Using Quantum ESPRESSO 7.5 with LDA, we calculate the band gap of 8 crystals of three elements one at a time until one comes within 0.10 eV of 2.90 eV. The crystal structures had been relaxed beforehand with PBEsol. The mean atomic mass is already known for each candidate and is listed below.

```
candidate         mean atomic mass (u)
Ga3AsN2 (P3m1)                    52.0
Hf3CrN4 (Pm-3m)                   80.4
Na2PtCl6 (Fm-3m)                  50.4
BeSO4 (I-4)                       17.5
ScAl3N4 (P3m1)                    22.7
Ga2SbN (P-4m2)                    68.8
GaFe3C (Pm-3m)                    49.9
Ca3AsI3 (Pm-3m)                   82.3
```

The choice is guided by earlier results for crystals of three elements: those whose mean atomic mass is higher mostly have a band gap that is smaller.

Our first calculation, for BeSO4, yields 6.90 eV. The last result is too high, which points to a crystal with a higher mean atomic mass. For Ga3AsN2, with 52.0 u, we get 0.00 eV. Since the result is below the target, the next candidate should have a lower mean atomic mass. We pick ScAl3N4 (22.7 u), which gives 2.94 eV. It therefore matches the target of 2.90 eV, and the search is complete.